### Finding a crystal with the required density of states near the Fermi level among crystals of space group Fmmm

The density of states near the Fermi level is to be 0.52 states/eV per atom, within 0.01 states/eV per atom, for one of 8 crystals of space group Fmmm. Candidates are calculated singly with HSE06, using the unnamed plane-wave code.

For reference, earlier calculations provide the volume per atom of every candidate:

| candidate | volume per atom (Å³) |
|---|---|
| ZrTaSi | 17.331 |
| TiMoSi | 14.600 |
| ZrMoSi | 16.148 |
| TaMoSi | 15.105 |
| HfMoSi | 16.050 |
| NbMoSi | 15.117 |
| HfTaSi | 17.107 |
| TaNbSi | 16.073 |

Earlier results suggest that, for crystals of space group Fmmm, a larger volume per atom usually comes with a lower density of states near the Fermi level, so we choose accordingly.

The first candidate is TaMoSi. Its density of states near the Fermi level comes out at 0.60 states/eV per atom.

Too high. We therefore take HfMoSi, whose volume per atom is larger (16.050 Å³), and obtain 0.52 states/eV per atom.

That is close enough to the target, so this crystal is the answer.